Calculations with PBEsol in Quantum ESPRESSO tell us at which pressure the Young's modulus of ZnCO3 (R-3c) equals 179.99 GPa within 2.00 GPa. The available runs use 0, 2.5, 5 and 10 GPa, and nothing lies in between.

We start at 5 GPa and obtain 164.52 GPa. The result lies below the target, and one run leaves the direction open. We therefore calculate at 10 GPa and find 181.15 GPa.

The search ends here, since the result matches 179.99 GPa within the tolerance. Between the runs, the value would equal 179.99 GPa exactly at about 9.65 GPa.